### Selecting from films with (100) faces by electron affinity

Exercise: which of 12 films with (100) faces has an electron affinity of 2.1 eV, within 0.1 eV? The electron affinity is calculated one candidate at a time with SCAN in VASP. The crystal structures were relaxed beforehand with PBEsol. Values of band gap for the candidates, known from earlier calculations, are given in the table.

| candidate | crystal structure | film | band gap (eV) |
|---|---|---|---|
| HfO2(100) | Pca2_1 | 10.4 Å | 4.568 |
| RbGeCl3(100) | P2_1/m | 21.9 Å | 4.057 |
| Si2GeN4(100) | P2_1/m | 13.5 Å | 1.424 |
| GaInSeS(100) | Pmn2_1 | 7.7 Å | 1.382 |
| LiAlBr4(100) | Cmmm | 16.8 Å | 1.187 |
| BaBiBrO2(100) | I4mm | 6.1 Å | 1.822 |
| LiBeAs(100) | P4/nmm | 14.9 Å | 1.549 |
| Si5Ge(100) | Imm2 | 7.8 Å, H-capped | 1.445 |
| Ga3Sb2As(100) | I-4m2 | 10.6 Å | 0.493 |
| RbNaLi2O2(100) | Pmn2_1 | 3.4 Å | 1.884 |
| Ga3AsP2(100) | I-4m2 | 3.9 Å | 1.937 |
| Al3Sb2P(100) | Cmc2_1 | 12.5 Å | 1.437 |

Among films with (100) faces, a larger band gap mostly goes with a smaller electron affinity, according to earlier results. The search uses this rule. Start with Si2GeN4(100). The result is 5.7 eV. The value exceeds the target, so the choice moves to a larger band gap. RbGeCl3(100) (4.057 eV) gives 2.0 eV. This crystal is the one sought, and the search ends.